Searching films with (111) faces for a target minimum direct gap

Which of 13 films with (111) faces has a minimum direct gap of 0.82 eV, within 0.20 eV? We calculate the minimum direct gap one candidate at a time with PBEsol in Quantum ESPRESSO 7.5.

Previous calculations supply the mean nearest-neighbour distance for all candidates. We list them here.

| candidate | crystal structure | film | mean nearest-neighbour distance (Å) |
|---|---|---|---|
| Li2S(111) | antifluorite | 6.6 Å | 2.42 |
| Na2Li8O5(111) | – | 13 Å, Na at the surface | 2.00 |
| Ag8SeO3(111) | – | 11 Å, Se at the surface | 2.09 |
| Na2O(111) | – | 13 Å, Na at the surface | 2.39 |
| Sr3Cl2F4(111) | – | 10 Å, Cl at the surface | 2.56 |
| Cs2SnCl6(111) | Fm-3m | 17.9 Å | 2.71 |
| Mg3P2(111) | Pn-3m | 3.5 Å | 2.42 |
| SrF2(111) | – | 10 Å, F at the surface | 2.47 |
| Na3LiO2(111) | – | 13 Å, Li at the surface | 2.37 |
| CaCl2(111) | fluorite | 7.6 Å | 2.85 |
| Rb2SnBr6(111) | Fm-3m | 6.1 Å | 2.82 |
| Mg2Sn(111) | antifluorite | 3.9 Å | 2.86 |
| Ag2O(111) | Pn-3m | 8.2 Å | 2.05 |

Earlier results for films with (111) faces show that those with a larger mean nearest-neighbour distance mostly have a larger minimum direct gap. We use this to guide the choice.

We start with Na2Li8O5(111), which gives 0.18 eV.

We need a higher result, so we take Ag8SeO3(111), with a larger mean nearest-neighbour distance of 2.09 Å. The calculation gives 0.64 eV.

Ag8SeO3(111) gives 0.64 eV and so meets the target of 0.82 eV.